This search asks which of 13 crystals of space group P2_1 reaches a minimum direct gap of 3.48 eV, within 0.10 eV. The minimum direct gap is computed for a single candidate at each step, with LAK in VASP. Structural relaxation was done in a separate step with PBE, ahead of these calculations.

Here are the candidates together with their known mean atomic mass.

| candidate | mean atomic mass (u) |
|---|---|
| Ru2Sb2TeS | 100.89 |
| Al2GaAsN2 | 37.77 |
| MgI2O6 | 41.57 |
| SnSiO4 | 35.13 |
| ZrHfO4 | 55.62 |
| ZrTiS4 | 44.56 |
| LuNbO4 | 55.31 |
| Al2GaSbN2 | 45.58 |
| SiGeO4 | 27.45 |
| ScTaO4 | 48.32 |
| ZrTiSe4 | 75.83 |
| ZrTiO4 | 33.85 |
| AlPO4 | 20.33 |

Earlier results give us a hint for crystals of space group P2_1. Those whose mean atomic mass is higher mostly have a minimum direct gap that is smaller, so we pick candidates with that in mind.

1. The search begins with ScTaO4, which gives 3.80 eV.
2. With the result above the target, the next choice is LuNbO4, which has a higher mean atomic mass of 55.31 u. Its result is 3.47 eV.

This is close enough, so the search ends with this crystal after two runs.